In this exercise we look among 12 crystals of four elements for one with a longitudinal speed of sound of 4.709 km/s, within 0.100 km/s. The longitudinal speed of sound is calculated for one candidate at a time with PET-OMAD-S in UPET 0.3.1.

The table below lists the mean nearest-neighbour distance of every candidate, taken from earlier calculations.

\begin{tabular}{lrr}
\hline
candidate & structure & mean nearest-neighbour distance (Å) \\
\hline
YAlGa2N4 & P2/m & 2.1158 \\
HfMoCO & P3m1 & 2.2018 \\
NaLiN2O6 & R-3 & 1.4585 \\
HfTi3Ni4Sn4 & P-43m & 2.5523 \\
Si2Ge4SnPb & I-4 & 2.4751 \\
Ga6Sb2AsP3 & C2 & 2.4281 \\
InB7As3P5 & Cm & 2.0058 \\
Ga3SbAsP & P3m1 & 2.4327 \\
Ti2NbCN2 & Amm2 & 2.1196 \\
Ti3V3GaGe & R3 & 2.4859 \\
Pb4TeSe2S & P3m1 & 2.9337 \\
HfNbSiGe & Pmm2 & 2.6362 \\
\hline
\end{tabular}

The choice of candidates is guided by earlier results for crystals of four elements, in which a larger mean nearest-neighbour distance mostly comes with a lower longitudinal speed of sound.

The first candidate is HfMoCO, and the calculation gives 5.654 km/s. Because the value is above the target, we look for a larger mean nearest-neighbour distance and take Ga6Sb2AsP3 (2.4281 Å). Its result is 4.778 km/s. This is the crystal we wanted, found after two runs.